## Search among crystals that contain titanium for a specified bulk modulus

This section describes a search among 9 crystals that contain titanium for a bulk modulus of 212 GPa (tolerance 3 GPa). Candidates were calculated sequentially with MACE-MPA-0 in MACE. For reference, the values of volume per atom obtained in earlier calculations are summarised below for all candidates.

```
candidate           volume per atom (Å³)
LiLaZrTiO6 (P2/m)                  12.69
HfTiSi4 (Amm2)                     15.23
BaSrTiPbO6 (F-43m)                 14.25
TiAl3 (Cu3Au type)                 15.53
TiV2C2 (R-3m)                      10.66
TiSi3C4 (P-4m2)                    11.22
Ti3Al2Cu2 (I4mm)                   14.87
Ti3Co3Si2Ge (P-6)                  13.23
Ti2V2SiGe (P4mm)                   14.69
```

Previous results for crystals that contain titanium show a general tendency for the bulk modulus to be lower when the volume per atom is larger, and candidates were chosen with this in mind.

For BaSrTiPbO6, taken first, the result is 135 GPa. The result is under the target, so we moved to TiSi3C4, a crystal with a smaller volume per atom (11.22 Å³). Its value is 181 GPa. The value lies below the target. The next candidate, TiV2C2, has a smaller volume per atom of 10.66 Å³ and yields 263 GPa. After three runs, the search was stopped without a match. On the basis of the results obtained and the rule used to guide the search, the crystal sought should have a volume per atom between 10.66 Å³ and 11.22 Å³, but none of the untried candidates falls within this range. The closest value found was that of TiSi3C4, at 181 GPa.